**A search through crystals of space group Cm for a wanted value of minimum direct gap**

The task is to find, among 13 crystals of space group Cm, one whose minimum direct gap is 2.956 eV to within 0.100 eV. Each candidate is calculated in turn with PBEsol0 in VASP. The crystal structures used here had been relaxed beforehand with r2SCAN. For each candidate, the mean atomic mass is known in advance. It is listed here.

| candidate | mean atomic mass (u) |
|---|---|
| Al4Ga3InN8 | 34.00 |
| YAl4Ga3N8 | 32.38 |
| B2AsP | 31.88 |
| Sc2Cd3SnO8 | 48.13 |
| YScIn4N6 | 56.43 |
| ScAl4Ga3N8 | 29.63 |
| ScAlIn2N4 | 44.70 |
| YScGa4N6 | 41.40 |
| B2SbAs | 54.58 |
| AlIn2As2P | 72.91 |
| YScInN3 | 48.45 |
| YScIn2N4 | 52.44 |
| AlIn2SbAs2 | 88.04 |

Since earlier results for crystals of space group Cm show the minimum direct gap mostly falling as the mean atomic mass rises, we choose candidates with this in mind.

1. Our first choice is Sc2Cd3SnO8, which gives 3.223 eV.
2. We are above the target, so we move to YScIn2N4, with a higher mean atomic mass of 52.44 u. Its result is 2.933 eV.

We have found the crystal we were looking for, which ends the search.